# Which biaxial strain in the (0001) plane gives the wanted volume per atom for InAs (wurtzite)

The volume per atom of InAs (wurtzite) should come to 27.069 Å³, within 0.060 Å³. I searched for the biaxial strain in the (0001) plane that does this, using PBEsol in VASP 6.6.1. Keep in mind that the settings are limited to -3, -2, -1 and 0 %.

I started at 0 %. That gave 28.251 Å³. The value so far is too high. We know that stretching a crystal usually gives it more volume. So I tried -1 % next. It gives 27.848 Å³. A straight line through the last two runs reaches the target at about -2.9 %. The nearest available setting is -3 %. It gave 27.059 Å³. This lies within the tolerance of the target. The search took three runs.